The aim was to find the pressure for which BaPd2P2 (P4/mmm) has a density of 6.572 g/cm³, to a tolerance of 0.010 g/cm³. Calculations were carried out with PBE in Quantum ESPRESSO 7.5. Runs are available at 0, 0.5, 1 and 2 GPa and at no other settings.

An initial calculation at 0 GPa returned 6.473 g/cm³.

The current result was too low, and given that pressure raises the density, the appropriate next setting was 1 GPa. This run returned 6.577 g/cm³.

With this value inside the tolerance, the search was concluded.

By interpolation, the precise value of 6.572 g/cm³ corresponds to about 0.952 GPa.